Calculations with PBEsol in Quantum ESPRESSO are used to determine the biaxial strain in the (001) plane at which the phonon-limited electron mobility at 300 K normal to the strained plane of BeSe (zinc blende) equals 862.24 cm²/(V s), within a tolerance of 20.00 cm²/(V s). The mobility also draws on other calculations: HSE06 bands from VASP, and GGA electron–phonon couplings from Quantum ESPRESSO. Only the settings -2.25, -1.5, -0.75 and 0 % can be used in the calculations.

Starting at 0 %, the value comes out as 563.13 cm²/(V s).

An extreme setting was tried first. Its result falls short of the target, which leaves settings on one side only. Next: -0.75 %, with 792.47 cm²/(V s).

The result approached the target but did not reach it. The next run, at -2.25 %, gives 926.11 cm²/(V s).

From the last two runs, a linear estimate gives about -1.53 %. The next run is made at -1.5 %, the setting closest to it, with the result 871.97 cm²/(V s).

Since this is within the tolerance, the search is complete.

All of the runs discussed so far are collected in the following table, in the order of execution.

```json
[
  {"strain (%)": 0, "phonon-limited electron mobility at 300 K normal to the strained plane (cm²/(V s))": 563.13},
  {"strain (%)": -0.75, "phonon-limited electron mobility at 300 K normal to the strained plane (cm²/(V s))": 792.47},
  {"strain (%)": -2.25, "phonon-limited electron mobility at 300 K normal to the strained plane (cm²/(V s))": 926.11},
  {"strain (%)": -1.5, "phonon-limited electron mobility at 300 K normal to the strained plane (cm²/(V s))": 871.97}
]
```